Finding a crystal with a set formation energy among crystals that contain rhenium

We are looking among 10 crystals that contain rhenium for one with a formation energy of −0.5416 eV/atom, to within 0.0200 eV/atom. Each candidate is calculated separately with PBE+D3(BJ) in VASP. The candidates and their known mean atomic mass are listed in the table below.

```
candidate   structure  mean atomic mass (u)
Re4TeSe3S4       P3m1                   103
ReW3Se6S2        P3m1                   106
Pt3ReSe2S6       P2/m                    93
Re2W2TeSe7       P3m1                   118
TaRe3Te2S6      P-6m2                    99
NbReSe3S         P3m1                    91
TaReW2S8        P-6m2                    83
ReMoSeS3           Pm                    76
TiReMo2S8        Imm2                    57
ReWS4             R3m                    83
```

A useful guide for crystals that contain rhenium: in earlier results, a higher mean atomic mass mostly came with a higher formation energy. We choose candidates with this in mind.

We begin with TiReMo2S8 and obtain −1.0070 eV/atom.

That is too low, so next we take a crystal with a higher mean atomic mass: NbReSe3S, whose mean atomic mass is 91 u. It gives −0.5545 eV/atom.

This is close enough to the target of −0.5416 eV/atom, and the search ends with this crystal after two runs.